The aim is a density of 6.275 g/cm³ for Ba2ScNbO6 (P4/mmm), within 0.010 g/cm³, by changing the biaxial strain in the (001) plane. Each setting was calculated with PBEsol, using Quantum ESPRESSO. One thing to be aware of is that the setting cannot be varied freely. Runs are possible at -3, -2, -1 and 0 % and at no other values.

At 0 %, the starting point, the result is 6.103 g/cm³.

The current result is too low, and stretching a crystal usually lowers its density. Putting those two together, the next setting to try was -2 %. It gave 6.271 g/cm³.

This is close enough to the target of 6.275 g/cm³, and the search ends after two runs.